The aim is to find the biaxial strain in the (0001) plane for which MnTe (NiAs type) has a maximum atomic spin moment of 2.23 μB, with a tolerance of 0.02 μB. Each run is a calculation with WC in FLEUR MaX-R8.1. Before these calculations, all structures had been relaxed with LDA. Keep in mind that runs exist for -1.2, 0, +1.2 and +2.4 % only.

Starting at 0 %, we obtain 1.90 μB.

Too low. Since one point says nothing about the direction, we make a second run at +2.4 %, which gives 2.23 μB.

The result lies within the tolerance, and no further runs are needed.